The aim was to identify, among 10 crystals of four elements, a crystal whose density equals 5.07 g/cm³ to within 0.20 g/cm³. Calculations at the PET-OMat-S level were run with UPET 0.3.1 for one candidate at a time. The mean atomic mass, already known for each candidate, is listed in the following table.

```json
[
  {"candidate": "W2MoSi4Ge2 (C2)", "mean atomic mass (u)": 80},
  {"candidate": "ZrMn6Al3As3 (P-6m2)", "mean atomic mass (u)": 56},
  {"candidate": "Al2Ni2CuPt (P-4m2)", "mean atomic mass (u)": 72},
  {"candidate": "V2MnCoAs2 (R3m)", "mean atomic mass (u)": 61},
  {"candidate": "Sr2ZrVO6 (P4/mmm)", "mean atomic mass (u)": 41},
  {"candidate": "Ba2CrCuF8 (Fmmm)", "mean atomic mass (u)": 45},
  {"candidate": "Pt2Ru2Si3Ge (Pm)", "mean atomic mass (u)": 94},
  {"candidate": "Ca2TiReO6 (Fm-3m)", "mean atomic mass (u)": 41},
  {"candidate": "Mg4SiPbO8 (F-43m)", "mean atomic mass (u)": 33},
  {"candidate": "HfWMoC2 (R3m)", "mean atomic mass (u)": 96}
]
```

The selection is guided by earlier results for crystals of four elements, in which a higher mean atomic mass mostly went with a higher density. For HfWMoC2, calculated first, the result was 12.59 g/cm³. A result above the target was obtained, so Sr2ZrVO6 was selected, having a lower mean atomic mass of 41 u. The calculation gave 5.19 g/cm³. The target of 5.07 g/cm³ is thus met within the tolerance, and the search is concluded after two runs.